## Tuning the shear modulus of InN (zinc blende) by share of In replaced by Al

This section searches for the share of In replaced by Al that brings the shear modulus of InN (zinc blende) to 68 GPa, within 3 GPa. All runs use r2SCAN in the unnamed code. Only the settings 25, 50, 75 and 100 % are open to us for calculations.

We start at 50 % and obtain 85 GPa.

Because the result is too high and one run gives no direction, we add a run at 100 %, which yields 132 GPa.

The last two runs suggest, by a straight line, that the target lies at about 32 %. We therefore run at 25 %, the closest available choice, and get 69 GPa.

The search stops here, with three runs in total, because this value matches 68 GPa closely enough.